Searching crystals that contain boron for a wanted effective electron mass

Which of 11 crystals that contain boron has an effective electron mass of 0.377 mₑ, within 0.030 mₑ? To find out, we run PBE calculations in GPAW, one candidate per run. We can write down the band gap for each candidate, since earlier calculations already give it:

<table>
<tr><th>candidate</th><th>structure</th><th>band gap (eV)</th></tr>
<tr><td>Mg6Al3BS12</td><td>Pm</td><td>2.70</td></tr>
<tr><td>Y2Al5BN8</td><td>P3m1</td><td>1.56</td></tr>
<tr><td>BN</td><td>zinc blende</td><td>4.46</td></tr>
<tr><td>B4P3N</td><td>Pmm2</td><td>0.70</td></tr>
<tr><td>GaBAs2</td><td>P-4m2</td><td>0.40</td></tr>
<tr><td>AlB2N3</td><td>I-4m2</td><td>3.18</td></tr>
<tr><td>Hg2B2O5</td><td>P-1</td><td>2.59</td></tr>
<tr><td>InB3N4</td><td>P-6m2</td><td>0.41</td></tr>
<tr><td>AlGa2BAs4</td><td>Pm</td><td>0.49</td></tr>
<tr><td>Y2In3BP6</td><td>Cm</td><td>0.31</td></tr>
<tr><td>KBe2BO3F2</td><td>R32</td><td>6.06</td></tr>
</table>

Going by earlier results for crystals that contain boron, those whose band gap is larger mostly have an effective electron mass that is larger. That steers the next pick.

Starting with AlB2N3, we get an effective electron mass of 0.438 mₑ. That is too high, so a crystal with a smaller band gap comes next: Mg6Al3BS12, with a band gap of 2.70 eV. It gives 2.361 mₑ. That didn't go as expected. With Mg6Al3BS12 we landed further from the target, so clearly the band gap isn't all that matters. Since the value is too high, we choose Y2In3BP6, whose band gap is smaller at 0.31 eV. The result is 0.314 mₑ. From a straight line through the last two results, we'd want a band gap around 0.38 eV. That points to GaBAs2 (0.40 eV), with a result of 0.246 mₑ. Here the rule of thumb fails, since GaBAs2 ends up further from the target, so something besides the band gap plays a part. With the result too low, B4P3N is selected for its larger band gap (0.70 eV). Its calculated value is 0.386 mₑ. This is the crystal that meets 0.377 mₑ, and we stop.